# Locating a crystal with a set minimum direct gap among crystals of three elements

The minimum direct gap of 10 crystals of three elements is calculated one candidate at a time, with mBEEF in VASP, until one reaches 4.5 eV within 0.2 eV. The structures used here were relaxed with HSE06 in advance.

The following table gives the known mean atomic mass of each candidate.

\begin{tabular}{lr}
\hline
candidate & mean atomic mass (u) \\
\hline
NbBiO4 (I4\_1/a) & 61 \\
ScCuS2 (R-3m) & 43 \\
LuNbO4 (I4\_1/a) & 55 \\
Pb3TeSe2 (P2/m) & 151 \\
AgSbS (Pnma) & 87 \\
Sr3SiO (Pnma) & 61 \\
Mg2PN3 (Cmc2\_1) & 20 \\
GaCuS2 (R-3m) & 49 \\
Cu2SiS3 (Cmc2\_1) & 42 \\
YNbO4 (I4\_1/a) & 41 \\
\hline
\end{tabular}

Within crystals of three elements, earlier results show mean atomic mass and minimum direct gap mostly moving in opposite directions, a higher mean atomic mass with a smaller minimum direct gap. This guides the search.

The first candidate is Pb3TeSe2, with a minimum direct gap of 0.5 eV.

The value lies below the target, so NbBiO4 is chosen for its lower mean atomic mass, 61 u. It yields 3.4 eV.

Drawing a straight line through the two most recent results points to a mean atomic mass of roughly 27 u. Among the candidates left, Mg2PN3 lies closest, at 20 u, and its calculation returned 5.3 eV.

The last two results, joined by a straight line, suggest a mean atomic mass of about 37 u. The nearest candidate still available is YNbO4 at 41 u. It gives 4.6 eV.

This meets the target within the tolerance, so the search ends here with this crystal.